We seek the biaxial strain in the (001) plane at which the density of In7As3P4 (Cm) reaches 5.174 g/cm³ within 0.010 g/cm³, using calculations with PET-MAD-S 1.6 in UPET. Runs exist for -1.2, 0, +1.2 and +2.4 % and for no other setting.

A first run at 0 % gives 5.093 g/cm³.

Because stretching a crystal usually lowers its density, a value that is too low calls for −1.2 %. This gives 5.174 g/cm³.

The target of 5.174 g/cm³ is thus met within tolerance, after two runs.